Among 11 crystals of space group Cmmm that contain tungsten, the search looks for one with a density of 14.1 g/cm³, within 0.4 g/cm³. Each candidate is calculated separately with CHGNet 0.3.0 in the chgnet package. Already known for every candidate is the mean atomic mass, listed here:

| candidate | mean atomic mass (u) |
|---|---|
| W2MoO9 | 50.6 |
| VW | 117.4 |
| AgW | 145.9 |
| AgW3 | 164.8 |
| HfWO4 | 71.1 |
| TaW2O8 | 61.5 |
| WMo | 139.9 |
| TaW | 182.4 |
| AlW | 105.4 |
| W2SnO8 | 55.9 |
| NbW | 138.4 |

The choice of candidate follows a trend from earlier results for crystals of space group Cmmm that contain tungsten: where the mean atomic mass is higher, the density is mostly higher as well.

The first run, for TaW, yields a density of 17.8 g/cm³. The result is too high, so the next candidate has a lower mean atomic mass: WMo, with 139.9 u. It gives 14.4 g/cm³. This crystal meets the target of 14.1 g/cm³, found after two runs.